Finding the right biaxial strain in the (0001) plane for the strain normal to the plane of InGaZnO4 (R3m)

We looked for the biaxial strain in the (0001) plane that brings the strain normal to the plane of InGaZnO4 (R3m) to 1.0 %, with a tolerance of 0.2 %, using CHGNet 0.3.0 in the chgnet package. Our choice was restricted to the settings we could actually run, which were -2, -1, +1 and +2 %.

At +1 %, the result is -1.0 %. So far the value is too low. We know that a crystal that is stretched in a plane usually gets thinner across it, so the next step was -2 %, which gave 2.1 %. The linear estimate from the last two runs is about -0.9 %. We used -1 %, the nearest available setting, which gives 1.0 %. That is within the tolerance, so the search stops here.